**Locating a crystal with a given band gap among crystals of space group I4_1/a**

Among 8 crystals of space group I4_1/a, the one with a band gap of 3.54 eV, within 0.07 eV, is sought. The band gap is calculated for one candidate at a time, with LDA in SIESTA. Before these calculations, the structures had been relaxed with PBEsol. The candidates are listed below, with their known mean atomic mass.

```
candidate,mean atomic mass (u)
ZrSiO4,30.55
MoPbO4,61.19
WPbS4,86.55
BaMoO4,49.55
ZrHfO4,55.62
ZrTiO4,33.85
SrMoO4,41.26
TiGeO4,30.75
```

The choice is guided by earlier results for crystals of space group I4_1/a. In these, a higher mean atomic mass mostly went with a smaller band gap. For MoPbO4, taken first, a band gap of 2.47 eV is found. Too low a value is found. Next comes SrMoO4, whose mean atomic mass is lower, at 41.26 u. The result is 3.58 eV. This crystal meets the requirement. The search is finished after two runs.